A beginner's guide to choosing among crystals of space group Cmmm by minimum direct gap

Which of 9 crystals of space group Cmmm has a minimum direct gap of 0.6 eV, within 0.1 eV? We calculate the minimum direct gap with PBEsol in PySCF, one candidate at a time. The structures used here were relaxed beforehand with r2SCAN, another method. We already have the mean atomic mass for all the candidates, as listed here.

```
candidate  mean atomic mass (u)
La4TeSO4                   77.9
HfSi2SnO8                  40.1
Si2GeSnO8                  31.3
Sc3GaN4                    32.6
Sc3InN4                    38.2
Si2SnPbO8                  42.5
Sc3AlN4                    27.2
BaCaZr2O6                  45.6
SrCaZr2O6                  40.6
```

When we look at earlier results for crystals of space group Cmmm, a higher mean atomic mass tends to go with a larger minimum direct gap. That gives us a sensible way to choose. We start with Sc3GaN4. The calculation gives 0.4 eV. The result is below the target. Following the rule of thumb, we move to a higher mean atomic mass and choose Sc3InN4 (38.2 u), which gives 0.7 eV. This lies within the tolerance, so the search ends with this crystal.